The volume per atom of MnAl6 (Cmcm) as a function of biaxial strain in the (001) plane

Calculations with PBE in SIESTA 5.4.2 were used to determine the biaxial strain in the (001) plane for which MnAl6 (Cmcm) reaches a volume per atom of 15.82 Å³, within 0.02 Å³. Calculations are available only at 0, +0.75, +1.5 and +2.25 %, so the answer is limited to these settings.

We started at 0 %, which gives 15.38 Å³. So far the result is too low. Because stretching a crystal usually gives it more volume, the search continued with +1.5 % and obtained 15.68 Å³. The last two runs, joined by a straight line, suggest roughly +2.20 %, and the nearest setting we could use, +2.25 %, yields 15.83 Å³. With this the target of 15.82 Å³ is met within the tolerance, and the search is complete.